We want to find the pressure at which AlP (zinc blende) has a band gap of 1.591 eV, give or take 0.005 eV. To do so, we run calculations with PBE+D3 in PySCF 2.15.1. Before these calculations, each structure was relaxed with another method, PBEsol. Only the following settings can be computed: 0, 1.5, 3 and 4.5 GPa.

We begin at 1.5 GPa, which gives 1.626 eV. The value is above the target, but from one run we cannot yet tell which way the setting should change. A second run at 4.5 GPa gives 1.561 eV.

Drawing a straight line through the two most recent results points to about 3.1 GPa. We take the closest setting, 3 GPa, and get 1.593 eV. That result lies within the tolerance, and the search ends here, after three runs.